## Finding the biaxial strain in the (11-20) plane that gives Al5Ga3As8 (P3m1) a chosen mean nearest-neighbour distance

Calculations with GFN1-xTB in tblite are used to find out at which biaxial strain in the (11-20) plane the mean nearest-neighbour distance of Al5Ga3As8 (P3m1) equals 2.4180 Å, within 0.0030 Å. Only the following settings are available for runs: -2.4, -1.2, 0, +1.2 and +2.4 %.

We begin at +2.4 % and obtain 2.4591 Å.

Because stretching a crystal usually moves its atoms apart, a result that is too high points toward +1.2 %. Running at +1.2 %, we obtain 2.4491 Å.

From a straight line through the last two points we estimate -2.5 %. The closest setting available is -2.4 %, giving 2.4073 Å.

A straight line through the last two runs reaches the target at about -1.5 %. The nearest available setting is -1.2 %, which gives 2.4199 Å.

The value falls within the tolerance, so no further runs are needed. In all, the search took four runs.